The question is which biaxial strain in the (001) plane brings the volume per atom of WP (Pnma) to 14.989 Å³, within 0.020 Å³. It is answered with PBE in VASP 6.6.1. Values are available at 0, +0.75, +1.5 and +2.25 %. Other settings have no entries.

The first run, at 0 %, gives 14.709 Å³. The last value was too low. It is known that stretching a crystal usually gives it more volume. The next run therefore uses +1.5 %, and the result is 14.976 Å³. This is within the tolerance. The search ends here.